We looked for the biaxial strain in the (001) plane that brings the density of Co2NiSe4 (spinel) to 6.92 g/cm³ (tolerance 0.01 g/cm³), calculating with PET-OMat-S in UPET. Only -3, -2, -1 and 0 % can be used as settings for the runs.

Starting at 0 %, we obtain 6.78 g/cm³.

The current value is too low. As stretching a crystal usually lowers its density, -1 % is the sensible next step, and it gives 6.84 g/cm³.

A straight line through the last two runs reaches the target at about -2.3 %. The nearest available setting is -2 %, which gives 6.92 g/cm³.

That is within the tolerance of the target, so the search stops here.